Single layers with a prescribed electron affinity

Which of the 11 single layers has an electron affinity of 3.23 eV, within 0.07 eV, is found by calculating candidates in turn with HSE03 in VASP 6.6.1. Before these calculations, the structures were relaxed with rev-vdW-DF2. Earlier calculations give the band gap for each candidate, as listed below.

| candidate | band gap (eV) |
|---|---|
| ZrSn2Se6 | 0.8 |
| GeBi2Te4 | 1.3 |
| Sn2TeSe | 0.6 |
| GeSe | 1.4 |
| Sc2Ge2S5 | 1.4 |
| Pb2TeSe | 1.2 |
| BN | 5.4 |
| Ge2TeSe | 0.8 |
| Sn2SeS | 1.3 |
| GeS | 2.2 |
| BAs | 1.1 |

Earlier results for single layers show that those with a larger band gap mostly have a smaller electron affinity. This guides the choice of the next candidate.

The search begins with GeS, which gives 3.12 eV. The last result is too low, so the next candidate has a smaller band gap: GeSe, with 1.4 eV. It gives 3.27 eV. The result is within the tolerance, so this is the crystal that was looked for.